### A search among crystals of space group P3_121 for a given minimum direct gap

One of 12 crystals of space group P3_121 with a minimum direct gap of 2.7 eV, within a tolerance of 0.2 eV, is sought. The candidates are calculated in turn with PBEsol, using VASP.

Values of the volume per atom are available from earlier calculations for all candidates and are summarised in the following table.

| candidate | volume per atom (Å³) |
|---|---|
| AlNO4 | 9.8 |
| AlSbO4 | 15.3 |
| BPO4 | 9.7 |
| GaPO4 | 13.0 |
| GeO2 | 13.6 |
| SiSe2 | 24.7 |
| In2O3 | 12.2 |
| ZrO2 | 25.1 |
| TiO2 | 19.7 |
| CaLi2SiO4 | 10.6 |
| B2S3 | 17.4 |
| B2Se3 | 21.0 |

For crystals of space group P3_121, a larger volume per atom has mostly been found to go with a smaller minimum direct gap in earlier results, and the choice of the next candidate is guided accordingly.

A value of 5.7 eV results for AlNO4, the first candidate. A crystal with a larger volume per atom is needed because the last value is too high. The choice falls on B2S3 (volume per atom 17.4 Å³), which gives 2.0 eV. A straight line through the last two points meets the target at a volume per atom of about 16.0 Å³. The candidate nearest to this among those left is AlSbO4 (15.3 Å³), which gives 2.7 eV. This crystal is therefore the one that was sought, and the search ends.